The question here was which of the 11 crystals that contain zirconium reaches a static permittivity of 7.2 to within 1.0. I used PBE+D3(BJ) in VASP 6.6.1 and calculated the candidates one after the other.

The table below lists the minimum direct gap of each candidate, taken from earlier calculations.

```
candidate  structure  minimum direct gap (eV)
Zr2BrN2Cl       Pmm2                     1.83
ZrHfCl4F4         P2                     4.01
ZrAsBr          P3m1                     1.60
ZrHfCl8           P2                     3.61
ZrS2       CdI2 type                     1.42
ZrCl4           P2/c                     3.61
ZrNCl           R-3m                     2.14
ZrSnCl8           P2                     2.42
ZrNCl           Pmmn                     1.84
ZrHfS4         P-3m1                     1.43
ZrHf2S6        P-3m1                     1.46
```

My choice was guided by a trend in earlier results for crystals that contain zirconium: those with a larger minimum direct gap mostly have a lower static permittivity.

The search started with ZrS2, whose static permittivity turned out to be 36.7.

The value was too high. I therefore picked ZrHfCl8, with a larger minimum direct gap of 3.61 eV, and got 5.9.

Because the result was too low, I looked for a smaller minimum direct gap and chose ZrSnCl8 at 2.42 eV. I got 6.9.

I found that ZrSnCl8 reaches 6.9, which meets the target, so the search ended here after three runs.